### Matching a set band gap within a group of crystals that contain magnesium

Which of 10 crystals that contain magnesium has a band gap of 1.05 eV, within 0.20 eV? We calculate the band gap for one candidate at a time. Each run uses PBEsol in Quantum ESPRESSO.

The mean atomic mass is already known for each candidate. The table lists it.

```
candidate     structure  mean atomic mass (u)
MgPb2             P-6m2                 146.2
MgZnSiS4           Imma                  35.1
MgHg3Se2S2           Cm                 106.0
Cs2MgZnF6         Fm-3m                  46.9
MgZn2Se2S         I-4m2                  57.5
MgVSe2             C2/m                  58.3
Mg2HgTe3          I-4m2                 105.3
MgAu          NiAs type                 110.6
MgSc2O4          spinel                  25.5
MgZnCd2Hg2O6         Cm                  67.6
```

Earlier data on crystals that contain magnesium help here. In these, the band gap is mostly smaller where the mean atomic mass is higher. This tells us which candidate to try.

1. First comes MgAu. The calculated band gap is 0.00 eV.
2. The result is below the target. The next candidate should have a lower mean atomic mass. We take Mg2HgTe3, whose mean atomic mass is 105.3 u. It gives 1.00 eV.

The result is close enough to the target. This crystal is the answer.